At which biaxial strain in its plane does the density of states near the Fermi level of ReWMo2S8 (single layer) come to 0.29 states/eV per atom, within 0.01 states/eV per atom? Calculations with PBE in CP2K are used to answer this. Runs can be performed at -2.4, -1.2, 0, +1.2 and +2.4 %, and at no other setting.

The search starts at +1.2 %, with a result of 0.33 states/eV per atom.

The value is too high. One run does not indicate the direction, so a second run follows at +2.4 %, giving 0.29 states/eV per atom. The result agrees with the target of 0.29 states/eV per atom within the tolerance, so no further runs were made.